Search among crystals that contain tantalum for a set formation energy

Search among 11 crystals that contain tantalum for a formation energy of -1.2809 eV/atom, tolerance 0.1000 eV/atom. Method: SevenNet-l3i5 in SevenNet, one candidate per run.

Candidates and their known mean atomic mass:

\begin{tabular}{lrr}
\hline
candidate & structure & mean atomic mass (u) \\
\hline
ScTaO4 & Cmmm & 48 \\
ScTaPb2O6 & Fm-3m & 74 \\
K2TaBiO6 & Fm-3m & 56 \\
Ta3NbC4 & P2/c & 85 \\
TaAuPb2O6 & Fm-3m & 89 \\
Lu2TaPO8 & Cm & 57 \\
TaW2 & Fmmm & 183 \\
TaNbAsP & Imm2 & 95 \\
TaNb & CsCl type & 137 \\
Ta3WC4 & C2/m & 97 \\
TaGaGeC & R3m & 84 \\
\hline
\end{tabular}

In earlier results for crystals that contain tantalum, mean atomic mass and formation energy mostly rise together. A higher mean atomic mass points to a higher formation energy. The next candidate is picked on that basis.

1. The first run is on TaNb. It gives -0.0100 eV/atom.
2. Above target. Next candidate: TaNbAsP, whose mean atomic mass is lower at 95 u. Result: -0.7978 eV/atom.
3. A straight line through the last two results puts the target at a mean atomic mass of about 69 u. Of those left, ScTaPb2O6 comes nearest (74 u). It gives -2.3534 eV/atom.
4. Linear estimate from the last two results: mean atomic mass near 88 u. Closest remaining candidate: TaAuPb2O6, at 89 u. Result: -1.2697 eV/atom.

This is the crystal in question, and the search is done.